**Screening crystals that contain aluminium for a chosen band gap**

Which of these 10 crystals that contain aluminium has a band gap of 6.87 eV, within 0.20 eV? We calculate the band gap one candidate at a time with PBE in FLEUR. Structure relaxation was done first, with LDA, and the values here build on those structures.

Here is the mean atomic mass of every candidate, which we know beforehand.

```
candidate     structure  mean atomic mass (u)
BaAl4            I4/mmm                  49.1
Sc3AlN4            Cmmm                  27.2
TiAl2              Cmmm                  33.9
ScAlInN3           P3m1                  38.1
LaYAl2O6         P4/mmm                  37.8
Al4GaInN6          P3m1                  31.4
AlCoW            P3_112                  89.9
La2YAlO6            R-3                  49.0
Al2Ru      antifluorite                  51.7
LiAlO2             R-3m                  16.5
```

Earlier results for crystals that contain aluminium show that those with a higher mean atomic mass mostly have a smaller band gap. We use this to choose the next candidate. The first candidate is Al2Ru, and its band gap comes out as 0.00 eV. That is too low, so the next pick has a lower mean atomic mass: LiAlO2, at 16.5 u. It gives 6.81 eV. The search stops with this crystal, since it is the one we were looking for.